The goal is to find the pressure at which the effective hole mass of BaCl2 (fluorite) comes to 1.024 mₑ, give or take 0.008 mₑ. The tool for this is LDA, run in FLEUR MaX-R8.1. The geometries used here were relaxed in advance with PBEsol. Runs were possible at a fixed set of values, namely 0, 2, 4 and 6 GPa.

A first run at 2 GPa returns 1.069 mₑ. The result lies above the target. A second run, at 6 GPa, is needed to find the direction. It yields 0.981 mₑ.

Following a straight line through the last two points leads to about 4.0 GPa. The nearest setting on offer is 4 GPa, and it yields 1.020 mₑ. It lies within the tolerance of the target. No further run is needed.